# Search over share of Zn replaced by Cd for a target volume per atom of MgZnSeS (R3m)

Calculations with PBEsol in SIESTA were used to find at which share of Zn replaced by Cd the volume per atom of MgZnSeS (R3m) came to 24.8 Å³, within 0.1 Å³. Runs were possible only at 0, 33.3, 66.7 and 100 %.

The first run, at 33.3 %, gave 23.8 Å³. The result lay below the target, and a second point was needed to find the direction. At 66.7 % the value was 24.7 Å³. Since this lay within the tolerance, the search was complete.